How the maximum zone-centre phonon frequency without LO shift of ZrO2 (P4_2/nmc) depends on biaxial strain in the (100) plane

The target is a maximum zone-centre phonon frequency without LO shift of 668 cm⁻¹ for ZrO2 (P4_2/nmc), within 5 cm⁻¹. I varied the biaxial strain in the (100) plane and calculated each setting with PBE in VASP 6.6.1. The settings available to me are -4.5, -3, -1.5 and 0 %, and nothing in between.

I started at 0 %. That gives 621 cm⁻¹. My first run sat at the very end of the available settings. Its value came out too low. So the search can only move in one direction. I ran -3 % next. The result is 659 cm⁻¹.

The last step helped, but not enough. -4.5 %, further along, gives 685 cm⁻¹. So there is no setting that works. 668 cm⁻¹ lies between what -4.5 % and -3 % give, and they are adjacent. Both results are outside the tolerance. Of the two, -3 % is closer at 659 cm⁻¹. A straight-line estimate gives about -3.5 % for the target.